Target lattice parameter a of MoSi2 (I4/mmm) by varying the pressure

We searched for the pressure that brings the lattice parameter a of MoSi2 (I4/mmm) to 3.150 Å within 0.003 Å, using r2SCAN in GPAW 26.7.0. The possible settings are 0, 4, 8 and 12 GPa, and no others.

First result: 3.187 Å, at 4 GPa.

Because pressure usually shortens the lattice parameters, a result that is too high points to 12 GPa. That run gives 3.150 Å. The target, 3.150 Å, is met within tolerance, and the search ends.